Out of 8 crystals of space group P-6, one with a density of 4.11 g/cm³ is wanted, within 0.20 g/cm³. The density of each candidate is calculated separately, with optB88-vdW in CP2K 2026.2. For each candidate, the mean atomic mass is already known and is given in the following table.

```
candidate,mean atomic mass (u)
GaPt6SiGe,148.99
Si3Ge3N8,29.59
Ta2NbN3,82.80
Pt6Si2Ge,144.36
Ta2VN3,75.81
Ta2RuN3,84.17
TiTa2N3,75.30
Ga2Pt6Ge,153.62
```

Since earlier results for crystals of space group P-6 mostly pair a higher mean atomic mass with a higher density, the mean atomic mass of each candidate serves as a guide to its density.

A first calculation for TiTa2N3 gives a density of 11.21 g/cm³. This is too high, so the next candidate has a lower mean atomic mass: Si3Ge3N8, whose mean atomic mass is 29.59 u. It gives 4.23 g/cm³. This is the crystal the search was looking for.